The question addressed here is which number of layers brings the minimum direct gap of HfS2 (CdI2 type) to 1.91 eV, to within 0.01 eV, and it is answered by a series of LDA calculations with Quantum ESPRESSO 7.5. The geometries entering the calculations had been obtained earlier by relaxation with PBE+D3(BJ). Only the settings 1, 2, 3 and 5 layers are admissible in the runs, which means that the search proceeds over these values alone.

A first calculation at 3 layers gives a value of 1.82 eV. The first value is below the target, and to learn which direction to take, we perform a second run at 5 layers, where the result is 1.74 eV. The last step went the wrong way, so the next run is made on the other side, at 2 layers, and gives 1.91 eV. The result therefore agrees with the target of 1.91 eV within the tolerance, and no further runs are needed.